## Matching a set formation energy within crystals that contain tin

This section looks for a crystal among 9 crystals that contain tin whose formation energy is -1.062 eV/atom, within 0.030 eV/atom. Candidates are calculated one after another with PET-OMat-S in UPET. From earlier calculations, the candidates have the following values of the mean nearest-neighbour distance.

| candidate | mean nearest-neighbour distance (Å) |
|---|---|
| Pr2SnPb2 (P4/mbm) | 3.165 |
| Ba3Sr3Sn2S2 (P-4m2) | 3.147 |
| Sn3SeS2 (Immm) | 2.928 |
| Hf3Nb3SnSb (R3) | 2.798 |
| AgPd2Sn2 (P3m1) | 2.741 |
| Li2Y2MgSn (P-6m2) | 2.963 |
| BaAu2Sn2 (P4/nmm) | 2.972 |
| CsRbSn2I6 (P4/mmm) | 3.399 |
| Y2Re4GeSnC2 (Amm2) | 2.243 |

The choice of candidates follows a pattern seen in earlier results for crystals that contain tin: a larger mean nearest-neighbour distance mostly comes with a lower formation energy. For Hf3Nb3SnSb, the first candidate, the result is -0.218 eV/atom. With the result too high, CsRbSn2I6 follows, having a larger mean nearest-neighbour distance of 3.399 Å. It gives -1.043 eV/atom. That makes it the crystal sought, and the search stops after two runs.